# Searching crystals that contain magnesium for a target formation energy

We search 10 crystals that contain magnesium for one with a formation energy of -0.6195 eV/atom, within 0.0800 eV/atom, and calculate each candidate in turn with SevenNet-0 in SevenNet 0.13.0. We start from the volume per atom of each candidate, which earlier calculations provide. These values appear in the table below.

```json
[
  {"candidate": "Mg2Bi2O7", "structure": "C2/m", "volume per atom (Å³)": 15.601},
  {"candidate": "Mg2AlGaIn2O8", "structure": "Pm", "volume per atom (Å³)": 11.792},
  {"candidate": "Mg6ZnS7", "structure": "R-3m", "volume per atom (Å³)": 17.648},
  {"candidate": "MgCd2Cu3P4", "structure": "P-42m", "volume per atom (Å³)": 18.594},
  {"candidate": "Mg2ZnCd2Te5", "structure": "R3m", "volume per atom (Å³)": 34.190},
  {"candidate": "Lu2MgGa", "structure": "Heusler", "volume per atom (Å³)": 23.224},
  {"candidate": "Mg2SiSnO6", "structure": "R3", "volume per atom (Å³)": 10.365},
  {"candidate": "MgSnPbSe3", "structure": "P3m1", "volume per atom (Å³)": 26.277},
  {"candidate": "MgNiTe4", "structure": "P2_1/c", "volume per atom (Å³)": 25.433},
  {"candidate": "MgZn4Hg3S8", "structure": "Pm", "volume per atom (Å³)": 23.025}
]
```

We choose candidates using a trend from earlier results for crystals that contain magnesium: where the volume per atom is larger, the formation energy is mostly higher.

We start with MgNiTe4, which gives -0.3590 eV/atom. The result is too high. Next comes MgZn4Hg3S8, whose volume per atom is smaller at 23.025 Å³, and it yields -0.5965 eV/atom. So this crystal is the one we look for, found after two runs.